Aim: a crystal among 13 crystals of space group Fd-3m with a density of 8.75 g/cm³, within 0.40 g/cm³. Method: WC in Quantum ESPRESSO, one candidate at a time.

The candidates and their known mean atomic masses:

```
candidate  mean atomic mass (u)
KAlO2                      24.5
RbAlO2                     36.1
Ge3N4                      39.1
ZnAl                       46.2
Pd                        106.4
MgAl                       25.6
Cu                         63.5
Si3N4                      20.0
GeO2                       34.9
Ir                        192.2
LiAl                       17.0
SnO2                       50.2
CO2                        14.7
```

In earlier results for crystals of space group Fd-3m, the ones with a higher mean atomic mass have mostly shown a higher density. This guides which candidate I try next. My first calculation is for Pd. It gives 11.35 g/cm³. Since the result exceeds the target, I choose Cu, with a lower mean atomic mass of 63.5 u. It yields 8.78 g/cm³. With this crystal the target is met, and I end the search after two runs.